From a set of 14 crystals that contain tin, a crystal with a mean nearest-neighbour distance of 2.89 Å, within 0.05 Å, is to be found. For this, SevenNet-0 calculations in SevenNet 0.13.0 are carried out on one candidate after another.

Values of mean atomic mass, already available for each candidate, are as follows.

| candidate | mean atomic mass (u) |
|---|---|
| FeAg2SnS4 (I-42m) | 64.8 |
| ScFe6Sn6 (P6/mmm) | 84.0 |
| PtSn4 (Ccce) | 134.0 |
| Si6GeSnO16 (C2) | 25.7 |
| GeSnO4 (Pnc2) | 42.6 |
| SnPbSe2 (P4/nmm) | 121.0 |
| SnSiO4 (P6_3mc) | 35.1 |
| Zr3SnO8 (I-42m) | 43.4 |
| HfSnPb2O6 (Pmm2) | 80.8 |
| Sn2Pb2TeSe3 (P4/mmm) | 127.0 |
| MgMn3Ni8Sn4 (Pm-3m) | 70.8 |
| CuSnO2 (I4mm) | 53.6 |
| Ni3Sn2S2 (R-3m) | 68.2 |
| GeSn6C5 (P3m1) | 70.4 |

For crystals that contain tin, the mean nearest-neighbour distance is mostly larger where the mean atomic mass is higher, according to earlier results. This relation informs the selection.

The first crystal taken up is FeAg2SnS4, and its mean nearest-neighbour distance is found to be 2.37 Å.

Because the result lies below the target, the choice falls on a crystal with a higher mean atomic mass, namely SnPbSe2 (121.0 u). The calculated value is 2.96 Å.

To bring the result down, a candidate with a lower mean atomic mass is needed. The next calculation is for ScFe6Sn6, with a mean atomic mass of 84.0 u, and gives 2.73 Å.

After three runs, the search ends without a crystal at the target of 2.89 Å. The results obtained and the search rule place the expected mean atomic mass between 84.0 u and 121.0 u, but no candidate that remains untested lies in that range. The nearest value was recorded for SnPbSe2, at 2.96 Å.